### A target density among crystals that contain nickel

Calculations with PET-OMat-S in UPET are run on one candidate at a time to find which of 12 crystals that contain nickel has a density of 5.755 g/cm³, within 0.200 g/cm³. The candidates are listed below with their mean atomic mass, which is already known.

| candidate | mean atomic mass (u) |
|---|---|
| Y2NiO4 (I4/mmm) | 43 |
| Co3Ni2Pd3 (Pmm2) | 77 |
| TiCoNi2Si4 (Pm) | 42 |
| Ni3HgC (Pm-3m) | 78 |
| Ti2NiPtSi2 (Pmn2_1) | 68 |
| Ni2IrMoSi4 (Pm) | 65 |
| TiCoNiSi2 (I-4m2) | 44 |
| Fe2Ni2Pd5Si (P4/mmm) | 79 |
| HfNi3 (P6_3/mmc) | 89 |
| TiNiWMo (F-43m) | 97 |
| Ni3Pd (Cu3Au type) | 71 |
| Al9Ni2Pt (P4/mmm) | 46 |

In crystals that contain nickel, as earlier results show, a higher density mostly accompanies a higher mean atomic mass. The search uses this as a guide. First comes TiCoNi2Si4. Its density is 5.435 g/cm³. Below target. Next is TiCoNiSi2, whose mean atomic mass is higher, at 44 u. It returns 5.721 g/cm³. This crystal is the one sought, and the search ends.